Screening crystals that contain zinc for a target volume per atom

Our question: which of 13 crystals that contain zinc has a volume per atom of 33.1 Å³, within 0.8 Å³? We calculate the volume per atom for one candidate at a time, with PBE in VASP.

Below is the known mean atomic mass of each candidate.

| candidate | mean atomic mass (u) |
|---|---|
| HfZnO3 (R3c) | 58.37 |
| ZrNbZn2 (P4mm) | 78.72 |
| NdZnFe3Ni2 (P6_3/mmc) | 70.65 |
| ZnCuO2 (P-4m2) | 40.23 |
| ZnCd2Se2S (Imm2) | 80.03 |
| ZnCd5O6 (P2/m) | 60.29 |
| Zn2CdSnTe2Se2 (Cmm2) | 96.88 |
| Mn2Zn3Ga2 (Pnma) | 63.64 |
| La2ZnP2Te (P-6m2) | 88.79 |
| ScZn3C2 (P6/mmm) | 44.19 |
| Mg4ZnCdAs4 (P-4m2) | 57.47 |
| CaZn2O3 (P3m1) | 36.47 |
| Mn6ZnHgCN (P4/mmm) | 62.16 |

In earlier results for crystals that contain zinc, mean atomic mass and volume per atom mostly rise together. So we pick candidates by their mean atomic mass.

1. The first candidate is HfZnO3. Its volume per atom comes out at 11.9 Å³.
2. With the result below the target, the search moved to La2ZnP2Te, whose mean atomic mass is higher at 88.79 u, and obtained 33.6 Å³.

This crystal is the one we were looking for.